**Target mean nearest-neighbour distance within crystals of space group R3m that contain carbon**

Task: among 12 crystals of space group R3m that contain carbon, find one with a mean nearest-neighbour distance of 2.119 Å to within 0.010 Å. Candidates are calculated one after another with PET-MAD-S 1.6 in UPET.

Here is the mean atomic mass for every candidate, known before the search:

```json
[
  {"candidate": "Al4SiC2", "mean atomic mass (u)": 23},
  {"candidate": "Al4GeC2", "mean atomic mass (u)": 29},
  {"candidate": "ZrMoSiC", "mean atomic mass (u)": 57},
  {"candidate": "Si8GeSnC10", "mean atomic mass (u)": 27},
  {"candidate": "Al4SnC2", "mean atomic mass (u)": 36},
  {"candidate": "Si5GeC4", "mean atomic mass (u)": 26},
  {"candidate": "TiWMoC2", "mean atomic mass (u)": 70},
  {"candidate": "TaWSiC", "mean atomic mass (u)": 101},
  {"candidate": "HfTi3P3C", "mean atomic mass (u)": 53},
  {"candidate": "Si5Ge5Sn2C2", "mean atomic mass (u)": 55},
  {"candidate": "TiNb3CN3", "mean atomic mass (u)": 48},
  {"candidate": "TiAlWC", "mean atomic mass (u)": 68}
]
```

Among crystals of space group R3m that contain carbon, a higher mean atomic mass mostly goes with a larger mean nearest-neighbour distance in earlier results. We use that to guide the choice. Al4SiC2 goes first and gives 2.105 Å. Too low, so we chose Si5GeC4, with a higher mean atomic mass of 26 u. It gives 1.934 Å. The result for Si5GeC4 goes against the guide, so there is more at play than mean atomic mass. We keep going. To raise the result, a crystal with a higher mean atomic mass is chosen, namely Si5Ge5Sn2C2 at 55 u, and it yields 2.254 Å. Going by a linear estimate, the target sits at a mean atomic mass of about 43 u. We ran TiNb3CN3 (48 u), the closest left, and got 2.164 Å. From a straight line through the last two results, we'd want a mean atomic mass near 44 u. Al4SnC2 comes nearest (36 u) and gives 2.146 Å. Since the value exceeds the target, the next candidate is Al4GeC2, whose mean atomic mass is lower at 29 u. Its result is 2.112 Å. That matches 2.119 Å within the tolerance, so this is our crystal.